For HfO2 (I4_1/amd), which thickness of a film with (001) faces gives an electron affinity of 1.729 eV, within 0.020 eV? We answer this with calculations in VASP, using r2SCAN. All structures had first been relaxed with PBEsol, and the calculations were then done on them. Only the settings 5.2, 7.8, 10.5 and 13.1 Å are available for calculation.

At 7.8 Å, the starting point, the result is 1.888 eV.

The value is too high. A single run cannot tell us in which direction to move, so we try 13.1 Å next, which gives 2.055 eV.

The last step led away from the target, so we change direction and run at 5.2 Å. The result is 1.727 eV.

This is within the tolerance of the target, and the search is complete.